**Share of Se replaced by S and the lattice parameter a of PdSe2 (Pa-3)**

This section determines the share of Se replaced by S at which the lattice parameter a of PdSe2 (Pa-3) reaches 6.14 Å, within 0.02 Å. The question is answered by calculations with MACE-MPA-0 in MACE. Results can be obtained at 0, 37.5, 50, 87.5 and 100 %, and at no other settings.

The first run, at 100 %, gives 5.93 Å. At the limit of the range the value obtained was lower than required. The search therefore moves inward to 50 %, for which the calculation gives 6.11 Å. A straight line fitted to the last two values meets the target at approximately 42 %. The run at 37.5 %, the setting closest to this estimate, returns 6.15 Å. The result is therefore close enough to the target of 6.14 Å, and the search ends after three runs.